Screening crystals that contain hafnium by formation energy

Here, 13 crystals that contain hafnium are candidates. One of them should have a formation energy of -1.1491 eV/atom, within 0.0300 eV/atom. The candidates are calculated one by one with PBE+D3(BJ), using VASP. The table below gives the known mean atomic mass of every candidate.

```
candidate,mean atomic mass (u)
ZrHfP2Cl2 (Pm),67.09
HfWSe2S2 (P3m1),97.40
ZrHfNbS6 (Cm),61.66
HfWS4 (P-3m1),81.76
ZrHfTi2S8 (P2/m),51.83
ZrHf2NbS8 (P-3m1),66.47
HfTiTe4 (P-3m1),122.79
HfSe2 (Pa-3),112.14
HfVSe4 (P-3m1),90.89
HfTa2MoSe8 (P3m1),105.68
ZrHfCl8 (P-1),55.33
Hf2Br3Cl3 (P-62m),87.88
Hf4Te2Se3S3 (Pm),108.52
```

Earlier results are available for crystals that contain hafnium. They show that those with a higher mean atomic mass mostly have a higher formation energy, and the candidates are chosen accordingly.

For ZrHfNbS6, taken first, a formation energy of -1.4641 eV/atom is found.

The result is too low. A higher mean atomic mass is therefore sought. HfWS4 is chosen (81.76 u), and it gives -1.1343 eV/atom.

This is the crystal that was looked for, and the search ends.